The task is to find, among 13 titanium-doped crystals that contain sulfur, a crystal with a change in volume per atom of 0.57 % within 0.10 %. We calculate one candidate after another with PBEsol, using VASP.

From earlier calculations, I already know the distance to the site's neighbours of every candidate:

```json
[
  {"candidate": "VCu3S4", "crystal structure": "I-42m", "defect": "Ti-doped, cell of 32 atoms", "mean distance to neighbours (Å)": 2.27},
  {"candidate": "Li2VCuS4", "crystal structure": "P-42m", "defect": "Ti-doped, cell of 32 atoms", "mean distance to neighbours (Å)": 2.25},
  {"candidate": "LiCrS2", "crystal structure": "C2/m", "defect": "Ti-doped, cell of 32 atoms", "mean distance to neighbours (Å)": 2.43},
  {"candidate": "CsMo3S3", "crystal structure": "P6_3/m", "defect": "Ti-doped, cell of 28 atoms", "mean distance to neighbours (Å)": 2.65},
  {"candidate": "LuVS4", "crystal structure": "I4_1/amd", "defect": "Ti-doped, cell of 36 atoms", "mean distance to neighbours (Å)": 2.21},
  {"candidate": "AgGaS2", "crystal structure": "I-42d", "defect": "Ti-doped, cell of 32 atoms", "mean distance to neighbours (Å)": 2.32},
  {"candidate": "ZrHfSi2S2", "crystal structure": "P4mm", "defect": "Ti-doped, cell of 24 atoms", "mean distance to neighbours (Å)": 2.66},
  {"candidate": "ZnCo2S4", "crystal structure": "spinel", "defect": "Ti-doped, cell of 28 atoms", "mean distance to neighbours (Å)": 2.41},
  {"candidate": "AlInS3", "crystal structure": "R3c", "defect": "Ti-doped, cell of 30 atoms", "mean distance to neighbours (Å)": 2.46},
  {"candidate": "Sc2SO2", "crystal structure": "P6_3/mmc", "defect": "Ti-doped, cell of 30 atoms", "mean distance to neighbours (Å)": 2.05},
  {"candidate": "Ni3Sn2S2", "crystal structure": "R-3m", "defect": "Ti-doped, cell of 28 atoms", "mean distance to neighbours (Å)": 2.67},
  {"candidate": "Y2MgS4", "crystal structure": "spinel", "defect": "Ti-doped, cell of 28 atoms", "mean distance to neighbours (Å)": 2.51},
  {"candidate": "HfSiS", "crystal structure": "P4/nmm", "defect": "Ti-doped, −1% biaxial strain in the (001) plane, cell of 24 atoms", "mean distance to neighbours (Å)": 2.65}
]
```

Earlier results for titanium-doped crystals that contain sulfur show that those with a larger distance to the site's neighbours mostly have a smaller change in volume per atom. I use this to guide the choice.

For the first candidate, Ti-doped LiCrS2, we obtain 0.08 %.

With the result below the target, we turn to a smaller distance to the site's neighbours. The candidate Ti-doped AgGaS2 has a distance to the site's neighbours of 2.32 Å and gives 0.45 %.

From a linear estimate based on the last two results, we expect the target near a distance to the site's neighbours of 2.28 Å. The nearest remaining candidate is Ti-doped VCu3S4, at 2.27 Å, which yields 0.80 %.

The search toward the target of 0.57 % ends without a match. Based on the results and the rule I follow, the distance to the site's neighbours should lie between 2.27 Å and 2.32 Å, but none of the candidates I have not yet tried falls there. The closest value belongs to Ti-doped AgGaS2: 0.45 %.